**Strain along [010] under uniaxial stress required for a target transverse strain in ReMoS4 (Cm)**

At which strain along [010] under uniaxial stress does the transverse strain of ReMoS4 (Cm) reach 0.293 %, within 0.070 %? This is answered with PBE+D3(BJ) calculations in VASP. Runs are available only at -2.4, -1.2, +1.2 and +2.4 %.

Starting at -2.4 %, the calculation gives 0.656 %.

Current result: too high. Because a crystal that is stretched in one direction usually shrinks across it, the search moves to -1.2 %. Result: 0.342 %.

This is within tolerance. The search ends.